# Finding the strain along [0001] under uniaxial stress that gives MgZnO2 (R-3m) its target mean nearest-neighbour distance

The question for MgZnO2 (R-3m) is at which strain along [0001] under uniaxial stress its mean nearest-neighbour distance reaches 2.1056 Å, within 0.0007 Å. We answer it with PBEsol calculations in the unnamed plane-wave code. Keep in mind that the calculations can only be done at -2, -1, 0, +1 and +2 %.

First up is 0 %, giving 2.1125 Å.

So far the result is too high. We know that stretching a crystal usually moves its atoms apart, so that points to −1 % as the next setting. It gives 2.1091 Å.

A straight line through the last two runs reaches the target at about −2.0 %. The nearest available setting is −2 %, which gives 2.1059 Å.

That result is within the tolerance, which wraps up the search after three runs.